Among 8 crystals that contain titanium, one with a density of states near the Fermi level of 1.04 states/eV per atom, within 0.03 states/eV per atom, is wanted. Calculations with PBE in VASP treat one candidate at a time.

For each candidate, the volume per atom is already known from previous calculations. The table below shows these values.

| candidate | structure | volume per atom (Å³) |
|---|---|---|
| ZrHf2TiN4 | Pmm2 | 11.364 |
| TiAlCu2 | P4/mmm | 14.076 |
| TiTaWC3 | I4mm | 10.652 |
| TiNb3Ru4 | P4/mmm | 15.596 |
| Hf2TiSe6 | Immm | 22.667 |
| TiC | WC type | 10.823 |
| KTiTeO | Pmm2 | 27.561 |
| TiS | zinc blende | 20.376 |

For crystals that contain titanium, previous results link the two properties. A larger volume per atom usually comes with a higher density of states near the Fermi level. This guides the choice. The first candidate is TiS. Its density of states near the Fermi level comes out as 1.36 states/eV per atom. The result exceeds the target. We therefore turn to TiNb3Ru4, whose volume per atom of 15.596 Å³ is smaller. Its value is 1.13 states/eV per atom. By a linear estimate from the last two results, the target corresponds to a volume per atom near 13.726 Å³. The closest remaining candidate is TiAlCu2 (14.076 Å³), which yields 0.89 states/eV per atom. After three runs, the search has not found the wanted crystal. The results and the guiding rule place its volume per atom between 14.076 Å³ and 15.596 Å³, with 1.04 states/eV per atom as the aim. No untried candidate falls in this interval. The nearest value came from TiNb3Ru4, with 1.13 states/eV per atom.